To find a crystal with a formation energy of -1.250 eV/atom (tolerance 0.040 eV/atom) among 15 crystals that contain tantalum, we calculated candidates individually with SevenNet-0 in SevenNet. Known values of the mean atomic mass for all candidates are given in the following table.

```
candidate	mean atomic mass (u)
TaW3 (Fm-3m)	183.1
TaCo5IrMo (Amm2)	95.5
Ca2TaN3 (C2/m)	50.5
TaNbC2 (P-6)	74.5
TaCo2Rh (P4/mmm)	100.4
Ta3Al3C5 (P6_3/mmc)	62.2
TiTa2C3 (P-3m1)	74.3
Zr2TaNb2N5 (Imm2)	61.9
TaNb2VN4 (P4/mmm)	59.2
TaNb3C2N2 (C2/m)	64.0
TaNb2N3 (P-3m1)	68.1
Ta2VN3 (P-62m)	75.8
TaNbCN (P-6m2)	75.0
Li6TaNb2O6 (P-31m)	33.6
TaVN2 (P3m1)	65.0
```

In earlier results for crystals that contain tantalum, those with a higher mean atomic mass were mostly found to have a higher formation energy, and the candidates were selected accordingly.

For TaNb3C2N2, the first candidate, the calculated formation energy is -0.788 eV/atom. Being too high, the value calls for a lower mean atomic mass. For Li6TaNb2O6, with 33.6 u, the result is -1.766 eV/atom. From the last two results, a straight line meets the target at a mean atomic mass of roughly 49.6 u. Among those left, Ca2TaN3 is nearest with 50.5 u, and its result is -1.258 eV/atom. This crystal is therefore the one sought, and the search ended after three runs.